### Finding the share of Ag replaced by Li that gives MgAg2C2O6 (R-3) the wanted lattice parameter c

So here's the problem: for MgAg2C2O6 (R-3), what share of Ag replaced by Li gives a lattice parameter c of 6.3208 Å, to within 0.0200 Å? We'll work it out with PBEsol calculations in VASP. Runs exist for 0, 25, 50, 75 and 100 %. Those are the only settings we can pick from.

At 100 %, the first calculation comes out at 5.8991 Å. So the opening run was at the edge of the range, and it gave too low a value. There is no room to go further out, which means every remaining candidate is on one side. We take 50 % next and get 6.1556 Å. If we draw a straight line through the last two runs, it reaches the target at about 18 %. The nearest setting we can use is 25 %, and that gives 6.2857 Å. We moved in the right direction but fell short, so the next run is further on, at 0 %, giving 6.3292 Å. So the result falls within the tolerance, and the search is finished after four runs. If we interpolate between the runs, exactly 6.3208 Å would come at about 4.8 %.

The runs from the steps above are collected in the table below, in order.

```
share replaced (%)   c (Å)
100                 5.8991
50                  6.1556
25                  6.2857
0                   6.3292
```